The maximum atomic spin moment of crystals that contain europium: locating a crystal with a wanted value

Here it is shown how one of 10 crystals that contain europium can be found with a maximum atomic spin moment within 0.006 μB of 6.580 μB. Each calculation is made with PBEsol in VASP and covers a single candidate. The table below gives the mean nearest-neighbour distance for each candidate, as obtained in earlier calculations.

| candidate | mean nearest-neighbour distance (Å) |
|---|---|
| BaEuTi2O6 (P4/mmm) | 2.1112 |
| CaEuTi2O6 (P4/mmm) | 2.0878 |
| EuF2 (fluorite) | 2.4901 |
| EuHfCl2O2 (P4mm) | 2.4098 |
| LaEuP2O8 (I-4m2) | 1.6948 |
| EuAuSb (P6_3/mmc) | 2.9138 |
| Eu2CuAgSb2 (P-6m2) | 2.8646 |
| SrEu2IrO6 (Fm-3m) | 2.1591 |
| SrEuGa8 (C2/m) | 2.6794 |
| Eu3In4Ni4 (I-43m) | 2.6576 |

For crystals that contain europium, the mean nearest-neighbour distance and the maximum atomic spin moment have mostly risen together in earlier results: a larger mean nearest-neighbour distance went with a larger maximum atomic spin moment. The next candidate is chosen on this basis.

The search is started with LaEuP2O8. Its maximum atomic spin moment comes out as 6.025 μB. This result is too low, so a crystal with a larger mean nearest-neighbour distance is chosen next: EuAuSb, whose mean nearest-neighbour distance is 2.9138 Å. It gives 6.581 μB. This crystal is therefore the one that was looked for, and the search is complete.